Suppose we need a crystal with a mean nearest-neighbour distance of 2.7249 Å, within 0.0300 Å, and we have 11 crystals of two elements to choose from. The mean nearest-neighbour distance is calculated with WC in GPAW 26.7.0, one candidate at a time.

The following table lists the candidates together with their mean atomic mass, which is already known.

```
candidate    structure  mean atomic mass (u)
BaSi2           P4_132                    64
ZnSe       zinc blende                    72
ZnAu         CsCl type                   131
TiNb              Cmmm                    70
HfO2          I4_1/amd                    70
MnAu3       Cu3Au type                   161
TaGe         rock salt                   127
GaN        zinc blende                    42
AuPt            P4/mmm                   196
TlF          CsCl type                   112
CoRu         CsCl type                    80
```

A helpful pattern comes from earlier results for crystals of two elements: when the mean atomic mass is higher, the mean nearest-neighbour distance is mostly larger too. We use this to decide where to look.

For AuPt, the first candidate, the result is 2.8195 Å. To bring the value down toward the target, we pick a crystal with a lower mean atomic mass, namely MnAu3 with 161 u. It yields 2.8779 Å. For MnAu3 the rule of thumb fails, since the value moved away from the target. We keep in mind that the mean atomic mass is not all that counts and continue. Since the result is too high, the next candidate should have a lower mean atomic mass. ZnAu, at 131 u, gives 2.7195 Å. This crystal therefore meets the target of 2.7249 Å within the tolerance, and the search stops after three runs.